For AlBN2 (P-6m2), the aim is an effective electron mass of 0.68 mₑ, within 0.01 mₑ. The pressure is varied, and each setting is calculated with rVV10 in Quantum ESPRESSO. No settings other than 0, 2, 4 and 6 GPa can be run.

Starting at 0 GPa, the calculation returns 0.82 mₑ.

The opening run, at an outermost setting, returned a value above the target. All remaining candidates lie on one side of it. The search continues with 4 GPa, which gives 0.59 mₑ.

A linear estimate based on the two most recent runs gives about 2.4 GPa. The nearest setting available is 2 GPa, and the result there is 0.68 mₑ.

With this value the target is reached within the tolerance. The search is complete.